## The density of Fe2NiB3 (Cmcm) as a function of biaxial strain in the (001) plane: locating a target value

We want to find the biaxial strain in the (001) plane at which Fe2NiB3 (Cmcm) has a density of 7.43 g/cm³, to within 0.01 g/cm³. The calculations are done with MACE-MPA-0 in MACE 0.3.16. In this protocol, the allowed settings are fixed to -4.5, -3, -1.5 and 0 %. Intermediate settings cannot be run.

The first run, at −1.5 %, gives 7.27 g/cm³. Known from physics: stretching a crystal usually lowers its density. With the current value too low, the search moves to −3 % and obtains 7.35 g/cm³. Drawing a straight line through the last two results, we expect the target near −4.5 %. The closest setting we can use is −4.5 %. It gives 7.43 g/cm³. The result is within the tolerance, which completes the search. In total we made three runs.